**Crystals that contain selenium: picking a crystal with the desired maximum zone-centre phonon frequency without LO shift**

The question is which of these 9 crystals that contain selenium has a maximum zone-centre phonon frequency without LO shift of 801 cm⁻¹, within 9 cm⁻¹. The maximum zone-centre phonon frequency without LO shift is calculated with LDA in GPAW, one candidate at a time. Earlier calculations already provide the volume per atom of all candidates:

```
candidate  structure  volume per atom (Å³)
WMoSe4         P-6m2                 19.39
LiBSe2          P3m1                 17.17
PdPtSe2S2     P2_1/c                 19.84
MgZnSe2          R3m                 23.31
ZnBeTeSe        P3m1                 21.39
MgCdSe2          R3m                 26.11
NaLiSe        P4/nmm                 18.79
ZnSe        wurtzite                 21.45
Mg2SeS         P-4m2                 23.50
```

Among crystals that contain selenium, a larger volume per atom has mostly gone with a lower maximum zone-centre phonon frequency without LO shift in earlier results, so the next candidate is chosen accordingly. Starting with MgCdSe2, the calculated maximum zone-centre phonon frequency without LO shift is 286 cm⁻¹. To bring the value up, the next candidate has a smaller volume per atom: LiBSe2 (17.17 Å³). The result is 803 cm⁻¹. That is within the tolerance, so this crystal is the one being looked for.